**Finding the pressure that gives InAg2Au (Heusler) a chosen volume per atom**

The aim here is to find the pressure at which the volume per atom of InAg2Au (Heusler) reaches 18.0 Å³, to within 0.1 Å³. This was done with calculations using WC in SIESTA 5.4.2. In practice, runs were possible at the following settings and no others: 0, 3, 6 and 12 GPa.

The first run, at 3 GPa, gives 17.5 Å³. It is known that pressure lowers the volume per atom. As the result up to this point was too low, this pointed towards 0 GPa, which gave 18.0 Å³. This lies close enough to the target of 18.0 Å³, and the search was therefore stopped after two runs.